**Selecting from crystals of two elements by elastic constant C11**

This search goes through 14 crystals of two elements to find an elastic constant C11 of 144.77 GPa, within 20.00 GPa. One candidate is calculated at a time, using r2SCAN+rVV10 in VASP 6.6.1. For each candidate, the mean nearest-neighbour distance is already known from previous calculations. The table lists these values.

| candidate | mean nearest-neighbour distance (Å) |
|---|---|
| InPt3 (Cu3Au type) | 2.834 |
| Ag3Pd (P-6m2) | 2.829 |
| LiCl (rock salt) | 2.537 |
| ZrO2 (fluorite) | 2.200 |
| CdTe (wurtzite) | 2.825 |
| Hg2Sn (antifluorite) | 2.997 |
| NbC (rock salt) | 2.251 |
| YSb (rock salt) | 3.096 |
| BP (P6_3/mmc) | 1.847 |
| HgS (P3_221) | 2.393 |
| InSb (zinc blende) | 2.826 |
| HgF2 (fluorite) | 2.399 |
| AlNi (CsCl type) | 2.474 |
| PbBr2 (P3m1) | 3.044 |

Earlier results for crystals of two elements show that those with a larger mean nearest-neighbour distance mostly have a lower elastic constant C11. This guides the choice of the next candidate.

1. First comes NbC, with an elastic constant C11 of 674.74 GPa.
2. The value lies above the target, so the next candidate needs a larger mean nearest-neighbour distance. YSb, with 3.096 Å, gives 158.18 GPa.

This is the crystal the search was aiming for.